# Target band gap for CrMoO6 (Amm2): a scan over biaxial strain in the (001) plane

This search looks for the biaxial strain in the (001) plane that brings the band gap of CrMoO6 (Amm2) to 1.88 eV. A deviation of up to 0.01 eV is accepted. All runs use r2SCAN in VASP. Calculations could be carried out at -1.5, -0.75, 0, +0.75 and +1.5 % and at no other settings.

The first run, at 0 %, gives 1.75 eV.

The value is too low. A single run cannot show the trend, so we also run at -1.5 %. That gives 1.88 eV.

This value meets the target of 1.88 eV within the tolerance. The search is complete.